## Cs2TlNiF6 (Fm-3m): setting the maximum atomic spin moment by adjusting the pressure

The question was at which pressure the maximum atomic spin moment of Cs2TlNiF6 (Fm-3m) reaches 0.94 μB, to within 0.01 μB. I've tried to answer it with LDA calculations in VASP. Bear in mind that the only settings available for runs are 0, 5, 10 and 15 GPa.

A first calculation at 0 GPa came out at 0.88 μB.

The first run used a setting at one end of the range, and its result was too low. That leaves only the settings on one side, so I tried 10 GPa next, which gave 0.97 μB.

Going by a straight line through the two most recent runs, the target should lie near 6.7 GPa. I used the nearest available setting, 5 GPa, which gave 0.94 μB.

That falls within the tolerance, so no further runs were needed.